The biaxial strain in the (001) plane at which the lattice thermal conductivity at 300 K of TiSi2C3 (I-4m2) reaches 103.52 W/(m K), within 0.20 W/(m K), is determined from PBEsol calculations performed with Quantum ESPRESSO. Calculations were restricted to -1, -0.5, 0, +0.5 and +1 %.

The search is started at 0 %, where 101.65 W/(m K) is obtained.

Being too low, this value is followed by a second run at +1 %, which is needed to determine the direction of change and gives 103.39 W/(m K).

With this value, the target of 103.52 W/(m K) is reached within the tolerance after two runs, and the search was stopped.